A survey of films that contain silicon for a chosen ionisation energy

Out of 11 films that contain silicon, we look for a crystal whose ionisation energy comes to 5.103 eV, allowing 0.100 eV. Its ionisation energy is computed candidate by candidate with LDA in VASP 6.6.1. Before these calculations, the crystal structures had been relaxed with a different method, namely PBE.

Earlier calculations give the band gap of each candidate, and these values are listed in the table below.

| candidate | crystal structure | film | band gap (eV) |
|---|---|---|---|
| SiGe2Sn(001) | C2/m | 7.1 Å, H-capped | 0.89 |
| Si2Sn(11-20) | P-3m1 | 8.3 Å, H-capped | 1.16 |
| Si2GeC(100) | Pmn2_1 | 8.6 Å | 0.36 |
| Si2SO3(0001) | – | 7 Å, S at the surface | 2.63 |
| MgSiO3(11-20) | R3c | 9.8 Å | 3.28 |
| K2SiF6(110) | – | 12 Å, F at the surface | 6.64 |
| K2SiBrF5(110) | – | 12 Å, Br at the surface | 1.41 |
| SiGe3(10-10) | P6_3mc | 3.5 Å, H-capped | 1.52 |
| Si5Ge(100) | Imm2 | 7.8 Å, H-capped | 1.10 |
| ZnSiN2(11-20) | P3m1 | 9.2 Å | 1.03 |
| SiPb(11-20) | wurtzite | 8.8 Å | 0.28 |

For films that contain silicon, earlier results suggest that the band gap and the ionisation energy tend to rise together: a larger band gap mostly comes with a higher ionisation energy. This guides the choice of candidates.

The first candidate is SiPb(11-20), and its ionisation energy comes out as 4.775 eV. That result is too low, so a crystal with a larger band gap comes next: SiGe2Sn(001), whose band gap is 0.89 eV. It gives 4.823 eV. Since the value lies below the target, we turn to a crystal with a larger band gap, namely Si2Sn(11-20) with 1.16 eV, and obtain 4.849 eV. The result falls short of the target. We therefore choose SiGe3(10-10), with its larger band gap of 1.52 eV, and the calculation gives 5.037 eV. With that, the search is over, since this crystal matches the target within the tolerance after four runs.